## Pressure of ZnS (wurtzite) as a function of uniaxial strain along z

At which uniaxial strain along z does the pressure of ZnS (wurtzite) come to 0.9 GPa, within 0.1 GPa? Calculations with PBE in the unnamed plane-wave code are used to answer this. Only the following settings can be computed: -3, -2.4, -1.8, -1.2 and -0.6 %.

At -2.4 %, the first calculation gives 1.8 GPa.

The next run uses -1.8 % and gives 1.3 GPa. It was chosen because the value so far is too high and stretching a crystal lowers the pressure in it.

Fitting a straight line to the last two results puts the target near -1.32 %. The run is made at -1.2 %, the nearest available setting, giving 0.9 GPa.

The value falls inside the tolerance, which ends the search.